Search among crystals that contain zinc for a target minimum direct gap

I looked among 9 crystals that contain zinc for a minimum direct gap of 1.08 eV, within 0.10 eV. The minimum direct gap was calculated for one candidate after another, with mTASK in VASP 6.6.1. All calculations start from structures that I relaxed earlier with HSE06. Below, each candidate is listed with its known mean atomic mass.

| candidate | structure | mean atomic mass (u) |
|---|---|---|
| Zn2SiO4 | Cmmm | 31.8 |
| Zn2GeO4 | Cmmm | 38.2 |
| ZnSnO3 | R-3 | 46.4 |
| ZnO | wurtzite | 40.7 |
| Zn2PbO4 | Cmmm | 57.4 |
| Zn2SnO4 | Cmmm | 44.8 |
| Cu2ZnSnS4 | I-4 | 54.9 |
| ZnAlPS | R3m | 38.8 |
| Zn3P2 | P4_2/nmc | 51.6 |

I relied on a trend seen in earlier results for crystals that contain zinc: where the mean atomic mass is higher, the minimum direct gap mostly falls.

1. My first calculation was for ZnO. The result is 2.13 eV.
2. The result lies above the target, so the next candidate was ZnSnO3, with a higher mean atomic mass of 46.4 u. Its result is 3.28 eV.
3. The rule of thumb failed for ZnSnO3, whose result moved away from the target. The mean atomic mass is not the only factor, so I went on with the search. Since the result is too high, the next candidate has a higher mean atomic mass. I chose Cu2ZnSnS4 (54.9 u), which gives 1.08 eV.

This is the crystal sought, with a value that matches 1.08 eV within the tolerance.